Band gap among crystals that contain selenium

Among 11 crystals that contain selenium, one with a band gap of 2.39 eV, within 0.06 eV, was sought. Candidates were calculated one after another with PBE, using Quantum ESPRESSO. The crystal structures had been relaxed with r2SCAN before these calculations.

Below, the already known mean atomic mass is listed for every candidate.

| candidate | mean atomic mass (u) |
|---|---|
| Sc2GeTe3Se (Imm2) | 89 |
| BaCu2Se2 (I4/mmm) | 84 |
| RbLiSe (P4/nmm) | 57 |
| AgTe2Se (I4/mmm) | 111 |
| VPb2Se2ClO8 (P2_1) | 56 |
| InTlSe2 (I4/mcm) | 119 |
| AuSbTeSe (R3m) | 131 |
| Cd2SeS (P6_3mc) | 84 |
| Mg2PbTe2Se (Imm2) | 98 |
| Ba3ZrTi2Se9 (P4mm) | 87 |
| Mg2Zn2Cd4Te5Se3 (Pm) | 94 |

In earlier results for crystals that contain selenium, those with a higher mean atomic mass tended to have a smaller band gap. Candidates were chosen with this in mind.

The search began with AuSbTeSe, which gave 0.00 eV. Too low. The search moved to a lower mean atomic mass and chose RbLiSe, at 57 u, which gave 2.38 eV. The search ended here, since this was the crystal that had been sought.